Target minimum direct gap for CsPbBr3 (cubic perovskite): scan of pressure

At which pressure does the minimum direct gap of CsPbBr3 (cubic perovskite) reach 1.81 eV within 0.02 eV? Determined by calculations with revPBE in PySCF 2.15.1. Before these calculations, all structures were relaxed with PBE. Only the settings 0, 0.5, 1 and 2 GPa are available for runs.

At 0 GPa the value is 1.93 eV. With the value from the extreme setting too high, the search moves inward to 0.5 GPa, which gives 1.86 eV. The last two runs, joined by a straight line, put the target near 0.86 GPa. At 1 GPa, the closest setting available: 1.78 eV. The target 1.81 eV lies between the results for 0.5 GPa and 1 GPa, yet both miss the tolerance. The nearest is 1 GPa, at 1.78 eV. Interpolating linearly gives roughly 0.81 GPa.

The runs described above, in order:

| pressure (GPa) | minimum direct gap (eV) |
|---|---|
| 0 | 1.93 |
| 0.5 | 1.86 |
| 1 | 1.78 |